### Matching a wanted maximum gap near the Fermi level within point defects in crystals that contain tin

The task is to find, among 10 point defects in crystals that contain tin, one with a maximum gap near the Fermi level of 0.83 eV (within 0.07 eV). Candidates are calculated one by one using PBEsol in Quantum ESPRESSO.

For reference, the table below gives the distance to the site's neighbours of the candidates, taken from earlier calculations.

| candidate | crystal structure | defect | mean distance to neighbours (Å) |
|---|---|---|---|
| SnSiO4 | Cmmm | Cl-doped, cell of 24 atoms | 2.15 |
| GeSnO4 | Cmmm | Al-doped, cell of 24 atoms | 1.93 |
| MgCdSn2O6 | R3 | 25% Al | 1.96 |
| ZnSnP2 | I-42d | Ag-doped, cell of 32 atoms | 2.43 |
| ZrNiSn | I-4m2 | Al-doped, −1% biaxial strain in the (001) plane, cell of 24 atoms | 2.58 |
| Li8SnO6 | R-3 | 6.25% Pb | 2.25 |
| Hf2SiSnO8 | I-4m2 | In-doped, cell of 48 atoms | 1.99 |
| Si2GeSn3N8 | Pm | 6.25% C | 2.01 |
| Si2Ge3SnN8 | Imm2 | Al-doped, cell of 28 atoms | 2.00 |
| Zn2GeSnO6 | R3 | In-doped, cell of 40 atoms | 2.08 |

The choice is guided by earlier results for point defects in crystals that contain tin. There, crystals with a larger distance to the site's neighbours mostly had a smaller maximum gap near the Fermi level.

The first candidate is Al-doped Si2Ge3SnN8. Its maximum gap near the Fermi level comes out at 2.16 eV. The result is too high. We move to Li8SnO6 with 6.25% Pb, whose distance to the site's neighbours is larger at 2.25 Å, and get 1.54 eV. By a linear estimate, the target needs a distance to the site's neighbours of about 2.54 Å. Among the remaining crystals, Al-doped ZrNiSn is closest at 2.58 Å. Its result is 0.53 eV. The linear estimate is a distance to the site's neighbours of about 2.48 Å. Ag-doped ZnSnP2, whose distance to the site's neighbours is 2.43 Å, comes nearest and gives 0.55 eV. The search stops here without a match. Going by the results so far and the rule behind the search, the crystal we want should have a distance to the site's neighbours between 2.25 Å and 2.43 Å, but none of the untried candidates falls in that range. The closest result was for Ag-doped ZnSnP2, at 0.55 eV.